The question is at which pressure the lattice parameter a of BePb4Se4S (I4mm) reaches 4.2653 Å, to within 0.0060 Å. We answer it by calculation with rev-vdW-DF2 in Quantum ESPRESSO. We should keep in mind that runs can only be made at the following settings: 0, 1.5, 3 and 4.5 GPa.

Starting at 3 GPa, we find 4.1792 Å. The value so far is too low. Since pressure usually shortens the lattice parameters, the next setting should lie on the side this indicates, and so we take 0 GPa, which gives 4.2676 Å. The result is close enough to the target of 4.2653 Å, and no further runs are needed. An interpolation between the runs places exactly 4.2653 Å at roughly 0.08 GPa.